How to set the strain along [001] under uniaxial stress so that BaTiO3 (P4mm) reaches a chosen birefringence

To find the strain along [001] under uniaxial stress that brings the birefringence of BaTiO3 (P4mm) to -0.1956 (within 0.0020), I ran a series of PBE calculations with VASP 6.6.1. The settings available are -3, -2, -1 and 0 %. No other values can be run.

The first run, at 0 %, gives -0.2232.

The first run already used the setting at the end of the range, and the value came out too low. That leaves only the settings on one side to try, so the next run was -1 %. It gave -0.2111.

From the last two results, a straight line hits the target at roughly -2.3 %. The nearest setting, -2 %, gives -0.1970.

The result is within the tolerance around the target, which ends the search after three runs.